Which of 11 crystals of space group Pm-3m has a Grüneisen parameter of 1.132, within 0.020? To find out, the Grüneisen parameter is calculated with PBEsol in VASP, one candidate at a time. Each candidate's formation energy has been calculated before. The values are as follows.

```
candidate  formation energy (eV/atom)
Na4Br3Cl                        -1.71
Lu3TlC                          -0.55
Y4SeS3                          -2.05
Co3NiSi8                        -0.58
ZrTi3C4                         -0.84
Ti3InN4                         -1.17
CaB6                            -0.39
La3YS4                          -2.19
Na8SeS3                         -1.06
Sc3TlC                          -0.69
ScHf3N4                         -2.06
```

The search is guided by earlier results for crystals of space group Pm-3m, in which a higher formation energy usually came with a smaller Grüneisen parameter.

We begin with Y4SeS3. Its Grüneisen parameter comes out as 1.919. The value is above the target, so the next choice is CaB6, with a higher formation energy of -0.39 eV/atom, and it gives 1.132. The value lies within the tolerance, which makes this crystal the answer to the search.